## Finding the biaxial strain in its plane that gives MoSe2 (single layer) the band gap I want

Which biaxial strain in its plane brings the band gap of MoSe2 (single layer) to 1.22 eV, within 0.02 eV, can be answered with revPBE calculations in Quantum ESPRESSO 7.5, and that is what was done here. Keep in mind that the available settings are limited to 0, +1, +2 and +3 %.

At 0 %, the first result is 1.40 eV.

The first run used the setting at the very end of the range, and its result was too high, so the search continued with the settings on the only side left, beginning with +2 %. It gave 1.22 eV.

That falls within the tolerance, so no further runs are needed.